Calculations with PBE in SIESTA are used to find the pressure at which Al2Co (Cmmm) has a volume per atom of 11.92 Å³, to within 0.06 Å³. The choice is limited to 0, 5, 10 and 15 GPa, because runs were possible only at these settings.

At 0 GPa, the first calculation gives 12.86 Å³. Up to this point the value was too high. It is known that pressure lowers the volume per atom, so the search moved to 10 GPa and obtained 12.11 Å³. The value approached the target but did not reach it, so 15 GPa is tried next and gives 11.81 Å³. The search ended without a match. Between the adjacent settings 10 GPa and 15 GPa the result passes 11.92 Å³, but neither setting is within the tolerance. The best is 15 GPa, with 11.81 Å³, and a straight line between the two points reaches the target at about 13.2 GPa.